Finding the strain along [100] under uniaxial stress that gives Si3Ge2SnN8 (C2/m) a target volume per atom

The question here is at which strain along [100] under uniaxial stress the volume per atom of Si3Ge2SnN8 (C2/m) reaches 9.862 Å³, within 0.010 Å³, and we answer it with PBEsol calculations in VASP. The calculations can only be carried out at 0, +1.2, +2.4 and +3.6 %, so the answer has to come from among these settings.

At 0 %, the first calculation yields 9.645 Å³. Our current value is too low. Physics points the way here: stretching a crystal usually gives it more volume. Following that, we moved to +2.4 % and obtained 9.788 Å³. From a straight line through the previous two points, the target should lie at roughly +3.6 %. Running at the nearest setting, +3.6 %, gives 9.862 Å³. This lies within the tolerance of the target, so the search ends here, after three runs.